Exercise: at which strain along [010] under uniaxial stress does the transverse strain of GaInO3 (Cm) reach 0.44 %, within 0.08 %? We answer this with calculations using PET-OMAD-S in UPET. Only the following settings can be computed: -3, -1.5, +1.5 and +3 %.

At +1.5 %, the first calculation gives -0.37 %. We have a value that is too low. It is known that a crystal that is stretched in one direction usually shrinks across it. This points to -3 % as the next setting. That run gives 0.77 %.

Fit a straight line to the last two points. The target falls at about -1.7 %. So the next run is at -1.5 %. It gives 0.39 %. At -1.5 % we get 0.39 %. This is close enough to 0.44 %. In total we made three runs.